# Screening crystals that contain tungsten for a given volume per atom

Among 8 crystals that contain tungsten, we look for one with a volume per atom of 10.1 Å³, within 0.3 Å³. Each candidate is calculated in turn with PBE in VASP. The table below gives the known mean atomic mass of every candidate.

```
candidate          mean atomic mass (u)
WTe (WC type)                       156
TiWN2 (P-3m1)                        65
InW3 (Cu3Au type)                   167
W2C3 (Pm-3m)                         81
WSi2C3 (R-3m)                        46
CrW (WC type)                       118
Be3W2N (P4mm)                        68
HfWS4 (P-6m2)                        82
```

Earlier results for crystals that contain tungsten show that those with a higher mean atomic mass mostly have a larger volume per atom. This guides the choice among the candidates.

For HfWS4, calculated first, the result is 18.7 Å³.

Since the value exceeds the target, TiWN2 follows, with a lower mean atomic mass of 65 u. It yields 10.0 Å³.

That settles the search: this crystal is the one wanted.